## Matching a band gap specification within crystals that contain tellurium

Using Elk 10.4.9 with LDA, 9 crystals that contain tellurium are screened one at a time for a band gap of 1.887 eV, within 0.030 eV. Before these calculations, all structures were relaxed using r2SCAN+D3(BJ). Each candidate's mean atomic mass is available beforehand, as listed here.

```
candidate,structure,mean atomic mass (u)
WTeS,R3m,114.5
CuTe,rock salt,95.6
SnTeSe,P-3m1,108.4
BeTe,P-3m1,68.3
Ga2TeSe,P3m1,86.5
SnTe2,P6_3mc,124.6
NbTe2,R3m,116.0
W3MoTe2Se2S4,Pm,99.1
W2TeSeS2,P3m1,106.4
```

For crystals that contain tellurium, earlier results link a higher mean atomic mass to a smaller band gap in most cases. The choice of candidates follows that trend.

First up is CuTe, at 0.000 eV.

Next, BeTe, picked for its lower mean atomic mass of 68.3 u because the last value was too low. It returns 1.873 eV.

The crystal meets the requirement, so no further candidates are checked. Total: two runs.